**Ga3In4Sb4As3 (Cm): solving for the pressure that yields a given lattice parameter c**

The question here is at which pressure the lattice parameter c of Ga3In4Sb4As3 (Cm) reaches 10.4166 Å, within 0.0200 Å. We answer it with PBEsol calculations in VASP 6.6.1. The settings available for a run are 0, 1.5, 3 and 4.5 GPa, and nothing in between.

To begin, we calculate at 0 GPa. The result is 10.6403 Å.

Running 3 GPa next gives 10.4561 Å. This setting was chosen because the value was too high and pressure usually shortens the lattice parameters.

We are getting closer but are not there yet, so we continue to 4.5 GPa and obtain 10.3702 Å.

Between 3 GPa and 4.5 GPa, two adjacent settings, the result crosses 10.4166 Å, but neither lands within the tolerance. The nearest result is 10.4561 Å, from 3 GPa. Interpolating linearly between them gives an estimate of about 3.7 GPa.

For reference, here are all of the runs from this section in the order they were made.

| pressure (GPa) | c (Å) |
|---|---|
| 0 | 10.6403 |
| 3 | 10.4561 |
| 4.5 | 10.3702 |